# Finding the biaxial strain in the (100) plane that gives TiCu (P4/nmm) the wanted maximum zone-centre phonon frequency without LO shift

This section asks which biaxial strain in the (100) plane gives TiCu (P4/nmm) a maximum zone-centre phonon frequency without LO shift of 298.1 cm⁻¹, within 1.0 cm⁻¹. Each run is a PBEsol calculation in the unnamed plane-wave code. Runs can be carried out at -2.4, -1.2, 0, +1.2 and +2.4 % but not in between or beyond these settings.

At 0 %, the starting point, the result is 310.9 cm⁻¹. The result lies above the target. To learn which way to go, we add a run at +2.4 %, which gives 297.9 cm⁻¹. That meets the target: at +2.4 %, the result is 297.9 cm⁻¹, after two runs in total.